The aim here is to find which of 10 crystals of space group I4/mmm that contain tin has an elastic constant C13 of 86.3 GPa within 4.0 GPa, calculating the elastic constant C13 with PET-OMAD-S in UPET 0.3.1 for one candidate at a time. The following table gathers the formation energy of the candidates, taken from earlier calculations.

| candidate | formation energy (eV/atom) |
|---|---|
| Au2Sn | -0.1031 |
| SnPb4Te5 | -0.3551 |
| Na2Mg5Sn3 | -0.1957 |
| AuPdSn | -0.3203 |
| In2AgSn2 | 0.0025 |
| Sn5Te4Se | -0.3146 |
| V2Sn | -0.0849 |
| In2CuSn2 | 0.0462 |
| SrSnBi2 | -0.4512 |
| SnPb4Se5 | -0.5110 |

Earlier results for crystals of space group I4/mmm that contain tin show that those with a higher formation energy mostly have a higher elastic constant C13, and this guided the choice of candidates.

The search begins with SnPb4Se5, which gives an elastic constant C13 of 10.0 GPa. Since the result lies below the target, the next candidate has a higher formation energy. It is Au2Sn, at -0.1031 eV/atom, and it gives 99.6 GPa. The two most recent results, joined by a straight line, point to a formation energy near -0.1636 eV/atom, and Na2Mg5Sn3, with -0.1957 eV/atom the closest of those left, gives 22.1 GPa. Taken together, the results so far and the rule guiding the search place the sought crystal at a formation energy between -0.1957 eV/atom and -0.1031 eV/atom. None of the untried candidates falls in that interval, so the search ends here without a match. The nearest result was that of Au2Sn, at 99.6 GPa.